At which biaxial strain in its plane does the band gap of HfPtSe2S2 (single layer) reach 0.92 eV, within 0.01 eV? Calculations with r2SCAN in VASP answer this. The available settings are 0, +0.8, +1.6 and +3.2 %, and no others.

We begin at 0 % and get 0.84 eV. The first run sat at an end of the range. Its value was too low. So only the settings on one side are left. We try +0.8 % next and get 0.88 eV.

Draw a straight line through the last two results. It meets the target near +1.60 %. So the next run is at +1.6 %, which gives 0.92 eV. This is within the tolerance of the target value. We stop here after three runs.